Which strain along [010] under uniaxial stress gives Hf2VC3 (C2/m) a uniaxial stress of 8.01 GPa, within 0.90 GPa? Calculations with PBE in VASP will tell us. Before guessing, remember that the setting can only be -2, -1, +1 and +2 %, because those are the runs we are able to do.

We start at -2 % and get -9.11 GPa.

We are too low at this point. The physics helps here: more stretching needs more tensile stress. So we move to +1 %, and that gives 4.21 GPa.

Drawing a straight line through these two points, the target falls at roughly +1.9 %. We go to +2 %, the closest setting we can use, and get 8.21 GPa.

Close enough to 8.01 GPa, and the search ends after three runs.